# Hunting through lanthanum-doped crystals for a target change in volume per atom

Among 16 lanthanum-doped crystals, I looked for a change in volume per atom of 1.55 % to within 0.30 %, calculating one candidate at a time with PET-OMat-S in UPET 0.3.1. For each candidate, the distance to the site's neighbours is known from earlier calculations. Here are the values.

```json
[
  {"candidate": "BaSrTiSnO6", "crystal structure": "F-43m", "defect": "La-doped, cell of 40 atoms", "mean distance to neighbours (Å)": 2.82},
  {"candidate": "Ti3AlC", "crystal structure": "Pm-3m", "defect": "La-doped, cell of 40 atoms", "mean distance to neighbours (Å)": 2.35},
  {"candidate": "LuY3O6", "crystal structure": "R3", "defect": "La-doped, cell of 30 atoms", "mean distance to neighbours (Å)": 2.44},
  {"candidate": "Ba2Nb5O9", "crystal structure": "P4/mmm", "defect": "La-doped, cell of 32 atoms", "mean distance to neighbours (Å)": 2.91},
  {"candidate": "BaMg2", "crystal structure": "P6_3/mmc", "defect": "La-doped, cell of 36 atoms", "mean distance to neighbours (Å)": 3.82},
  {"candidate": "YCo4B", "crystal structure": "P6/mmm", "defect": "La-doped, cell of 36 atoms", "mean distance to neighbours (Å)": 3.16},
  {"candidate": "Ba2ZrSnO6", "crystal structure": "P4/mmm", "defect": "La-doped, cell of 40 atoms", "mean distance to neighbours (Å)": 2.29},
  {"candidate": "SrSi2", "crystal structure": "P4_132", "defect": "La-doped, cell of 48 atoms", "mean distance to neighbours (Å)": 3.26},
  {"candidate": "ScBiO3", "crystal structure": "R3c", "defect": "La-doped, cell of 30 atoms", "mean distance to neighbours (Å)": 2.40},
  {"candidate": "BaAuAs", "crystal structure": "P6_3/mmc", "defect": "La-doped, cell of 24 atoms", "mean distance to neighbours (Å)": 3.42},
  {"candidate": "Sr3AlO4F", "crystal structure": "I4/mcm", "defect": "La-doped, cell of 36 atoms", "mean distance to neighbours (Å)": 2.83},
  {"candidate": "SrTiO3", "crystal structure": "I4/mcm", "defect": "La-doped, cell of 40 atoms", "mean distance to neighbours (Å)": 2.74},
  {"candidate": "Mg3Zn5O8", "crystal structure": "Pm", "defect": "La-doped, cell of 32 atoms", "mean distance to neighbours (Å)": 2.28},
  {"candidate": "Sc2Si2O7", "crystal structure": "Fd-3m", "defect": "La-doped, cell of 44 atoms", "mean distance to neighbours (Å)": 2.29},
  {"candidate": "Ba3NaRu2O9", "crystal structure": "P6_3/mmc", "defect": "La-doped, cell of 30 atoms", "mean distance to neighbours (Å)": 2.91},
  {"candidate": "SrB4S7", "crystal structure": "Pmn2_1", "defect": "La-doped, cell of 48 atoms", "mean distance to neighbours (Å)": 3.26}
]
```

Earlier results for lanthanum-doped crystals show that those with a larger distance to the site's neighbours mostly have a smaller change in volume per atom, and I used this to guide my choice. I began with La-doped Ba3NaRu2O9 and got −2.00 %. The result is below the target, so I picked La-doped Mg3Zn5O8, whose distance to the site's neighbours is smaller at 2.28 Å. It gives 4.46 %. A linear estimate points to a distance to the site's neighbours of roughly 2.56 Å. Among the remaining crystals, La-doped LuY3O6 is closest at 2.44 Å, and its result is 1.43 %. That meets the target of 1.55 %, so this crystal is the one.